Using PET-OMat-S in UPET, we searched for the share of C replaced by B at which MgCN2 (P6_3/mmc) has a lattice parameter c of 9.5385 Å, within 0.0080 Å. Only 0, 5.56, 12.5 and 25 % are available as settings for the runs.

We started at 25 %. This gives 9.6401 Å.

Since the first run used an extreme setting and came out too high, the search could only continue in one direction. 12.5 % was next and gave 9.5356 Å. The search stops here, since the result matches 9.5385 Å within the tolerance.